Tuning the mean nearest-neighbour distance of TiWCN (P3m1) through the thickness of a film with (11-20) faces

The task is to determine the thickness of a film with (11-20) faces that brings the mean nearest-neighbour distance of TiWCN (P3m1) to 2.036 Å ± 0.003 Å, by calculations with PET-OMat-S in UPET. No setting other than 4.4, 5.8, 7.3 and 8.7 Å is available for a run.

Run one is made at 8.7 Å and gives 2.087 Å.

A value too high at the extreme setting leaves settings on one side only. Of these, 7.3 Å comes next. Its result is 2.075 Å.

Since the last change fell short of the target, the search goes further, to 5.8 Å. It yields 2.047 Å.

The target has not yet been reached in this direction, so 4.4 Å, further along, is tried next and gives 2.035 Å.

This meets the tolerance. The search is complete.

Below, the same runs appear in tabular form, earliest first.

<table>
<tr><th>thickness (Å)</th><th>mean nearest-neighbour distance (Å)</th></tr>
<tr><td>8.7</td><td>2.087</td></tr>
<tr><td>7.3</td><td>2.075</td></tr>
<tr><td>5.8</td><td>2.047</td></tr>
<tr><td>4.4</td><td>2.035</td></tr>
</table>